Screening crystals of space group C222 for a target shear modulus

Among 13 crystals of space group C222, we look for one with a shear modulus within 2 GPa of 122 GPa. Calculations with GFN1-xTB in tblite are run for one candidate at a time. We begin from earlier calculations, which give the following mean nearest-neighbour distance for the candidates.

```
candidate     mean nearest-neighbour distance (Å)
Si4GeSn                                      2.45
AlGa5As6                                     2.47
Ti8C3N                                       2.09
Si4Ge6SnPb                                   2.50
AlGaIn4As2P4                                 2.49
Al6AsP5                                      2.40
Si2Ge3Sn                                     2.48
Al4GaInP6                                    2.42
AlGaInP3                                     2.43
AlGa2In2P5                                   2.44
Al2Ga3InAs6                                  2.44
B6SbAsP4                                     2.01
Al2Ga4As5P                                   2.44
```

For crystals of space group C222, earlier results show that mean nearest-neighbour distance and shear modulus mostly move in opposite directions: a larger mean nearest-neighbour distance usually means a lower shear modulus. The choice follows from this.

We begin with Si4Ge6SnPb. Its shear modulus comes out as 30 GPa.

Since the value is too low, we choose B6SbAsP4, whose mean nearest-neighbour distance is smaller, at 2.01 Å. Its result is 122 GPa.

No further crystals need to be checked, since this one is within the tolerance of the target.